# Finding the biaxial strain in the (11-20) plane that gives ZnCd2Se3 (P3m1) the wanted mean nearest-neighbour distance

I want to find the biaxial strain in the (11-20) plane at which ZnCd2Se3 (P3m1) has a mean nearest-neighbour distance of 2.549 Å, to within 0.001 Å. The runs use PBEsol in VASP. The calculations can be set up at -1.5, -0.75, 0, +0.75 and +1.5 %, and at no other settings.

First run: at 0 %, the value is 2.539 Å. So far the result is too low. It is known that stretching a crystal usually moves its atoms apart. That points to +0.75 % as the next setting, and it gives 2.545 Å. The straight line through the two latest points crosses the target at roughly +1.25 %. At +1.5 %, the nearest setting, the value is 2.551 Å. No setting reaches the target of 2.549 Å within the tolerance. The neighbouring settings +0.75 % and +1.5 % give results on either side of it, but neither is close enough. The closest is +1.5 %, with 2.551 Å. A straight line between the two results reaches the target at about +1.25 %.

Below is the full list of these runs, in the order in which they were run.

```
strain (%)  mean nearest-neighbour distance (Å)
0                                         2.539
0.75                                      2.545
1.5                                       2.551
```